The question addressed here is which biaxial strain in the (010) plane brings the mean nearest-neighbour distance of NiPtIr2Si4 (Amm2) to 2.38 Å, to within 0.01 Å, and it is answered by a series of PET-OMat-S calculations with UPET. The setup permits computations at -3.6, -2.4, -1.2 and 0 %, and no further settings are included in the series.

The search opens with a run at −1.2 %, which gives 2.40 Å. As the current result is too high and stretching a crystal usually moves its atoms apart, the search continues on the side this indicates, with −3.6 %. That run gives 2.36 Å. Drawing a straight line through the two most recent results, we estimate that the target is reached near −2.4 %. We therefore run at −2.4 %, the closest available setting, and obtain 2.38 Å. This lies within the tolerance around the target of 2.38 Å, so the search ends here after three runs.